### Strain normal to the plane of HfTiNb2Si4 (Pm) as a function of biaxial strain in the (100) plane

At which biaxial strain in the (100) plane does the strain normal to the plane of HfTiNb2Si4 (Pm) come to −0.468 %, within 0.090 %? Calculations with r2SCAN in VASP 6.6.1 are used to answer this. Results can be obtained for -1.5, -0.75, +0.75 and +1.5 %, and for no setting in between or beyond.

At +1.5 %, the first calculation gives −0.849 %. The last result is too low. Given that a crystal that is stretched in a plane usually gets thinner across it, the search moves to −0.75 %. This setting yields 0.454 %. A straight line through the last two runs reaches the target at about +0.84 %. The nearest available setting is +0.75 %, which gives −0.430 %. The result lies close enough to the target of −0.468 %, so no further run is needed.